Picking a crystal by its elastic constant C33 among crystals of space group I4mm

Take 8 crystals of space group I4mm. We're looking for an elastic constant C33 of 244.29 GPa, to within 10.00 GPa. We compute one candidate at a time, with MACE-MPA-0 in MACE 0.3.16. Here is what earlier calculations give for the mean nearest-neighbour distance of each candidate.

| candidate | mean nearest-neighbour distance (Å) |
|---|---|
| SrPI | 2.73 |
| Pd4SiGe3 | 2.54 |
| HfTi2CN2 | 2.10 |
| Hf2NbCN2 | 2.22 |
| Pt4SiGe3 | 2.49 |
| ZrHf2CN2 | 2.25 |
| HfVCrN3 | 2.01 |
| Ni4SiGe3 | 2.39 |

We look at earlier results for crystals of space group I4mm. Those with a larger mean nearest-neighbour distance mostly show a lower elastic constant C33. So we choose with that in mind.

Start with SrPI. It comes out at 28.12 GPa.

Below target. Next is Ni4SiGe3, whose mean nearest-neighbour distance is smaller, at 2.39 Å. We get 336.80 GPa.

Linear estimate: a mean nearest-neighbour distance of about 2.49 Å. Closest remaining: Pt4SiGe3, at 2.49 Å. Value: 321.71 GPa.

Too high. So next we want a larger mean nearest-neighbour distance. That's Pd4SiGe3, at 2.54 Å. It gives 240.36 GPa.

That is close enough to 244.29 GPa. We are done after four runs.